**Selecting from crystals of space group I4/mmm that contain nickel by mean nearest-neighbour distance**

We seek, among 11 crystals of space group I4/mmm that contain nickel, a crystal whose mean nearest-neighbour distance is 2.527 Å to within 0.010 Å. Each candidate is calculated in turn using MACE-MPA-0 in MACE 0.3.16.

Known values of the mean atomic mass for the candidates are as follows.

```
candidate   mean atomic mass (u)
CaNi2Si2                   42.73
Ni2Pt                     104.16
LuNi2Si2                   69.71
Ni5Pd3                     76.59
MnFe3Ni4                   57.16
CoNi4Si10                  38.30
TaNi2                      99.45
SrNi2As2                   70.97
VNi3                       56.76
FeNi3                      57.98
Co3Ni2Si10                 38.34
```

Earlier results for crystals of space group I4/mmm that contain nickel show that those with a higher mean atomic mass mostly have a larger mean nearest-neighbour distance. This guides the choice of the next candidate.

Start with Ni5Pd3. The result is 2.606 Å. This result is too high. A crystal with a lower mean atomic mass is tried next. That is MnFe3Ni4, with a mean atomic mass of 57.16 u. It gives 2.525 Å. This crystal is the one sought, and the search ends.